This page records a search among 10 crystals that contain indium for a bulk modulus of 137.6 GPa, with a tolerance of 6.0 GPa. Each candidate is calculated in turn with SevenNet-l3i5 in SevenNet 0.13.0.

From previous calculations, the mean nearest-neighbour distance of each candidate is as follows.

| candidate | mean nearest-neighbour distance (Å) |
|---|---|
| In6AsN5 (P31m) | 2.23 |
| MgTiInC (P-6m2) | 2.41 |
| Ga4In2Sb5P (Pm) | 2.61 |
| Sc4In3N7 (C2/m) | 2.26 |
| ScAlGaInS6 (R3) | 2.46 |
| Mg2GaIn3O8 (R-3m) | 2.07 |
| InS (rock salt) | 2.83 |
| GaIn3Sb2P2 (R3m) | 2.65 |
| ZnGaInTe4 (I-4) | 2.71 |
| AlIn4N5 (R-3m) | 2.28 |

The choice is guided by earlier results for crystals that contain indium, in which candidates with a larger mean nearest-neighbour distance mostly have a lower bulk modulus.

We start with Ga4In2Sb5P, which gives 36.9 GPa. The value falls short of the target, which points to a smaller mean nearest-neighbour distance. The next candidate is In6AsN5, with 2.23 Å, giving 102.3 GPa. Since the value is too low, a crystal with a smaller mean nearest-neighbour distance comes next. That is Mg2GaIn3O8, at 2.07 Å, and it yields 136.8 GPa. The result meets the target of 137.6 GPa, so this is the crystal we wanted.